The question here is which of 11 crystals of space group Cmmm that contain oxygen has a mean nearest-neighbour distance of 2.06 Å, to within 0.01 Å. We calculate the mean nearest-neighbour distance for one candidate at a time with CHGNet 0.3.0 in the chgnet package.

The table below gives the mean atomic mass of each candidate, which is already known.

| candidate | mean atomic mass (u) |
|---|---|
| Cr2MoO9 | 28.66 |
| TaVO5 | 44.56 |
| HfSiO4 | 45.10 |
| ZrSiO4 | 30.55 |
| NbAlSe2O2 | 51.64 |
| TiSiO4 | 23.32 |
| SrZn2O3 | 44.40 |
| NbFeO4 | 35.46 |
| Re2MoO9 | 51.03 |
| VSbO4 | 39.45 |
| Hf3VO8 | 59.53 |

In earlier work on crystals of space group Cmmm that contain oxygen, the mean nearest-neighbour distance has generally been larger where the mean atomic mass is higher, so we pick candidates with that in mind.

1. A first calculation, for NbAlSe2O2, yields a mean nearest-neighbour distance of 2.16 Å.
2. Too high, then, so we look for a lower mean atomic mass and pick SrZn2O3 (44.40 u). The result is 2.07 Å.

This crystal is the one sought, which ends the search after two runs.